Calculations with PBEsol in VASP 6.6.1 are used to find the pressure at which the mean nearest-neighbour distance of Na2Li2SeO (R3m) equals 2.22 Å within 0.01 Å. Only the settings 0, 3, 6 and 12 GPa are available for calculation, and no values in between can be run.

The first run, at 0 GPa, gives 2.30 Å.

It is known that pressure usually brings the atoms closer together. Because the current value is too high, the next run used 3 GPa and obtained 2.26 Å.

By a straight line through the last two runs, the target lies at about 6.0 GPa. Taking the nearest setting, 6 GPa, the result is 2.22 Å.

Since the result is within the tolerance, the search ends.

Taken together, the runs form the sequence shown in the table below, from first to last.

```json
[
  {"pressure (GPa)": 0, "mean nearest-neighbour distance (Å)": 2.30},
  {"pressure (GPa)": 3, "mean nearest-neighbour distance (Å)": 2.26},
  {"pressure (GPa)": 6, "mean nearest-neighbour distance (Å)": 2.22}
]
```